Which of these 17 crystals of space group P312 reaches a density of 5.04 g/cm³, to within 0.20 g/cm³? To find out, we run MACE-MPA-0 calculations in MACE 0.3.16, one crystal after another.

For every candidate the mean atomic mass is known in advance, as shown here.

| candidate | mean atomic mass (u) |
|---|---|
| SrBiAsO6 | 51.9 |
| Al7Pt3WMo | 87.8 |
| PbSbPO6 | 50.7 |
| BaBiAsO6 | 57.5 |
| BaNbSbO6 | 49.8 |
| LuTiSO6 | 39.0 |
| CaBiAsO6 | 46.7 |
| PbBiSbO6 | 70.4 |
| NbPbAsO6 | 52.3 |
| CaMoSnO6 | 39.0 |
| Nb6CN2 | 66.4 |
| SrGeTeO6 | 42.6 |
| LuTiSeO6 | 44.2 |
| TiAl10W | 41.8 |
| Co2Cu3AuSn6 | 101.5 |
| InAg5PO6 | 60.1 |
| CaNbAsO6 | 33.8 |

In earlier results for crystals of space group P312, the density was mostly higher where the mean atomic mass was higher. We use that to pick the next candidate.

Our first calculation is for Al7Pt3WMo, with a result of 9.68 g/cm³. Above target. Going to a lower mean atomic mass, we calculate CaNbAsO6 (33.8 u) and get 4.31 g/cm³. Going by a straight line through the last two points, the target should sit at a mean atomic mass of about 41.1 u. The best match still available is TiAl10W, with 41.8 u. Its result is 4.50 g/cm³. A linear estimate from the last two results points to a mean atomic mass of roughly 64.5 u. We take Nb6CN2, at 66.4 u the nearest one left, and obtain 7.92 g/cm³. From the last two results, a linear estimate gives a mean atomic mass of about 45.7 u. CaBiAsO6, at 46.7 u, is the closest remaining candidate, and the calculation gives 5.69 g/cm³. A straight line through the last two results puts the target at a mean atomic mass of about 41.0 u. Of the candidates left, SrGeTeO6 comes nearest with 42.6 u, and it gives 5.03 g/cm³. This crystal meets the target within the tolerance. The search took six runs in total.